Finding a target formation energy among crystals of space group C222

The goal is to find, among 14 crystals of space group C222, one with a formation energy of −3.6126 eV/atom ± 0.1000 eV/atom. Each candidate is calculated with r2SCAN in VASP.

The volume per atom of each candidate is known from earlier calculations:

\begin{tabular}{lr}
\hline
candidate & volume per atom (Å³) \\
\hline
Al6AsP5 & 20.856 \\
Si11Ge & 15.487 \\
In4Cu2AsPSe4 & 25.438 \\
Ti2NbMoO8 & 12.321 \\
Si2GeO6 & 14.522 \\
ZrHfTi2O8 & 12.779 \\
In3As2P & 27.542 \\
Ti2TaVSi8 & 13.719 \\
In6AsP5 & 26.174 \\
NiPdSn8 & 23.380 \\
HfSn3O8 & 13.749 \\
CdHg3As8 & 25.936 \\
Ga6AsP5 & 20.611 \\
PdPtSn8 & 24.115 \\
\hline
\end{tabular}

Previous results for crystals of space group C222 show volume per atom and formation energy rising together in most cases, with a larger volume per atom usually paired with a higher formation energy. This guides the selection.

The search begins with In3As2P, whose formation energy is −0.3818 eV/atom. That is too high, so a crystal with a smaller volume per atom comes next: ZrHfTi2O8, with a volume per atom of 12.779 Å³. It gives −3.5714 eV/atom. This crystal meets the target of −3.6126 eV/atom within tolerance, so the search stops.